Screening crystals of three elements for a wanted elastic constant C44

Among 11 crystals of three elements, one with an elastic constant C44 of 26.95 GPa (tolerance 1.00 GPa) is sought. Each candidate is calculated in turn with PBE+D3(BJ) in the unnamed code.

Each candidate's volume per atom, taken from earlier calculations, is listed below.

| candidate | volume per atom (Å³) |
|---|---|
| YNbSe4 (P-6m2) | 23.9 |
| ZnSiN2 (R3m) | 10.5 |
| WTeS (P-6m2) | 20.5 |
| In2TeS (P3m1) | 30.6 |
| HfSeS (P-3m1) | 22.9 |
| Ni2TeSe (P4mm) | 18.0 |
| Sb2TeSe (P3m1) | 28.9 |
| Cd2BiCl (R3m) | 34.2 |
| HfTaSe4 (P-6m2) | 22.2 |
| GaInS2 (R3m) | 23.7 |
| In4Se3S (R3m) | 28.5 |

Earlier results for crystals of three elements show that those with a larger volume per atom mostly have a lower elastic constant C44. This guides the choice.

GaInS2 comes first and yields 11.58 GPa.

Too low, hence Ni2TeSe, with volume per atom 18.0 Å³, which is smaller. It gives 28.87 GPa.

The last two results, joined by a straight line, point to a volume per atom near 18.6 Å³. WTeS, at 20.5 Å³, comes nearest and gives 26.97 GPa.

This crystal is therefore the answer, found after three runs.